At which pressure does the lattice parameter a of GaGe2SbTe5 (P3m1) reach 4.1342 Å, within 0.0040 Å? LDA calculations in SIESTA 5.4.2 answer this. Runs are possible at 0, 1, 2, 3 and 4 GPa, and at no other setting.

At 0 GPa, the first calculation yields 4.1577 Å. The current result is too high. We use the fact that pressure usually shortens the lattice parameters and choose 2 GPa as the next setting. This run gives 4.1151 Å. A straight line through the last two runs reaches the target at about 1.1 GPa. The nearest available setting, 1 GPa, gives 4.1359 Å. This matches the target 4.1342 Å within the tolerance, so no further run is needed. The search uses three runs.